**Band gap of MgF2 (rutile) as a function of biaxial strain in the (110) plane**

For MgF2 (rutile), which biaxial strain in the (110) plane gives a band gap of 6.54 eV? Within 0.02 eV is close enough. Calculations with PBEsol in the unnamed code will tell. Only a fixed set of settings is allowed: 0, +1, +2 and +3 %.

At 0 %, the starting point, the value is 6.89 eV.

The first setting was the outermost one available. Its value was too high. So the remaining choices all lie on one side. We try +1 % next and obtain 6.78 eV.

A straight line through the last two runs reaches the target at about +3.2 %. The nearest setting available is +3 %. It gives 6.55 eV.

That is close enough to 6.54 eV. The search stops after three runs.

Here are all the runs from this section, listed in the order they were made.

\begin{tabular}{lr}
\hline
strain (\%) & band gap (eV) \\
\hline
0 & 6.89 \\
1 & 6.78 \\
3 & 6.55 \\
\hline
\end{tabular}